We want to find the biaxial strain in the (10-10) plane at which ZnCdO2 (R3m) has a density of 6.23 g/cm³, within 0.01 g/cm³. The runs are done with PET-MAD-S 1.6, using UPET. We should keep in mind that runs can only be made at the following settings: -1.5, 0, +1.5 and +3 %.

A first run at 0 % yields 6.28 g/cm³.

The value so far is too high. Since stretching a crystal usually lowers its density, the next setting should lie on the side this indicates, and so we take +1.5 %, which gives 6.23 g/cm³.

That lies within the tolerance of the target, so the search ends here.